To find the isotropic strain at which TiAl (P4/mmm) has a shortest interatomic distance of 2.95 Å (within 0.01 Å), I ran r2SCAN calculations in the unnamed code. Runs are restricted to the following settings: -1.89, -0.36, 0 and +5.2 %.

A first calculation at 0 % returns 2.81 Å. So far the value is too low. The next setting follows from the fact that stretching the lattice lengthens the bonds, which points to +5.2 %. Its result is 2.96 Å. The value is acceptably close to 2.95 Å, so no further runs are needed. An interpolation between the runs puts the exact value of 2.95 Å at roughly +4.853 %.